This search goes through 13 crystals that contain aluminium to find one with a formation energy of −0.557 eV/atom within 0.060 eV/atom. Candidates are calculated one by one using PBE in GPAW.

For each candidate, the mean nearest-neighbour distance is known from previous calculations:

\begin{tabular}{lrr}
\hline
candidate & structure & mean nearest-neighbour distance (Å) \\
\hline
AlGa5BiAs5 & P3m1 & 2.522 \\
AlOs2W & Heusler & 2.667 \\
MgAlSe2I & P2/m & 2.624 \\
Al5InP6 & P3m1 & 2.401 \\
NbAlW2 & Heusler & 2.763 \\
LaYAl2O6 & I-42m & 2.015 \\
Al2CoAu & Heusler & 2.635 \\
Al2CuIr & P4/mmm & 2.598 \\
Al4As3F3 & Cm & 2.079 \\
Sc4AlCu3 & Im-3m & 2.859 \\
Al3Ga3Sb4As2 & Pc & 2.586 \\
AlCo2Ni & P-6m2 & 2.483 \\
Ti2NbAlC2 & P3m1 & 2.252 \\
\hline
\end{tabular}

The choice is guided by what earlier results show for crystals that contain aluminium: where the mean nearest-neighbour distance is larger, the formation energy is mostly higher as well.

Our first candidate, AlOs2W, gives a formation energy of −0.119 eV/atom. Too high. We pick AlGa5BiAs5, whose mean nearest-neighbour distance is smaller at 2.522 Å, and obtain −0.267 eV/atom. The last two results give a linear estimate of about 2.238 Å for the mean nearest-neighbour distance. Of the crystals still left, Ti2NbAlC2 is closest at 2.252 Å. Its result is −0.774 eV/atom. A linear estimate from the last two results points to a mean nearest-neighbour distance of roughly 2.368 Å. The closest candidate left is Al5InP6, at 2.401 Å, which gives −0.551 eV/atom. With this result, the crystal we were after has been found.